We are looking for a crystal among 9 crystals that contain titanium whose minimum direct gap is 0.28 eV, to within 0.07 eV. Each candidate is calculated with PBE in CP2K, one after the other. We did not relax the structures with the same method. They had been relaxed with PBE+D3(BJ) before these calculations. The following table lists the mean atomic mass of each candidate, known before the search.

```
candidate          mean atomic mass (u)
TiSn2S6 (P-3m1)                      53
HfTiS4 (P-3m1)                       59
TiSnI8 (P2)                         118
Hf3TiS8 (P2/m)                       70
TiSn3Se4S4 (P3m1)                    71
HfTiGe2O8 (Pmm2)                     42
Hf3TiSe4S4 (P3m1)                    86
HfTiBr8 (P2)                         87
TiSb2H2O6 (P-3m1)                    35
```

Earlier results for crystals that contain titanium show that those with a higher mean atomic mass mostly have a smaller minimum direct gap. We use this to guide the choice of candidates.

1. The first candidate is TiSn3Se4S4, and its minimum direct gap comes out as 0.36 eV.
2. The result is above the target, which points to a crystal with a higher mean atomic mass. Next is Hf3TiSe4S4 (86 u), giving 0.26 eV.

This is within the tolerance, so this crystal is the one sought.